### Searching crystals of space group C2/c that contain oxygen for a chosen formation energy

Goal: among 11 crystals of space group C2/c that contain oxygen, find one whose formation energy is -2.13 eV/atom within 0.08 eV/atom. Method: PBEsol calculations in VASP, one candidate after another.

The following table gives the volume per atom of the candidates, taken from earlier calculations.

\begin{tabular}{lr}
\hline
candidate & volume per atom (Å³) \\
\hline
CaPb2O5 & 15.37 \\
CaSn2O5 & 13.99 \\
Ba2ZnO3 & 16.98 \\
CaSi2O5 & 10.09 \\
Sr2TeO5 & 14.18 \\
CaGe2O5 & 11.44 \\
SnO2 & 16.09 \\
CdSi2SnO6 & 12.84 \\
ScGaO3 & 12.48 \\
In2GeO2 & 18.85 \\
Au2GeO2 & 15.60 \\
\hline
\end{tabular}

To decide which candidate to try, we use what is known about crystals of space group C2/c that contain oxygen. Earlier results show that those with a larger volume per atom mostly have a higher formation energy.

The first calculation is for CaSi2O5 and gives -3.01 eV/atom. To raise the result, we choose a larger volume per atom. The candidate CdSi2SnO6 (12.84 Å³) gives -2.19 eV/atom. This matches the target of -2.13 eV/atom within the tolerance, so this crystal is the one we are looking for.